**Adjusting the mean nearest-neighbour distance of GaAlN2 (Cm) by share of Ga replaced by In**

This section describes a search for the share of Ga replaced by In that brings the mean nearest-neighbour distance of GaAlN2 (Cm) to 1.9576 Å, within 0.0030 Å. All runs use SevenNet-l3i5+D3(BJ) in SevenNet. Calculations are available only at the following settings: 0, 25, 50, 75 and 100 %.

At 75 %, the starting point, the calculation returns 1.9481 Å. This is too low. Since a single run does not show in which direction to move, a second run is made at 25 %, giving 1.9150 Å. From the last two points, a linear estimate puts the target at roughly 89 %. Using 100 %, the nearest available setting, the calculation gives 1.9645 Å. No available setting reproduces 1.9576 Å within the tolerance. The neighbouring settings 75 % and 100 % bracket the target, and the better of them, 100 %, gives 1.9645 Å. A straight line through both results reaches the target at approximately 89 %.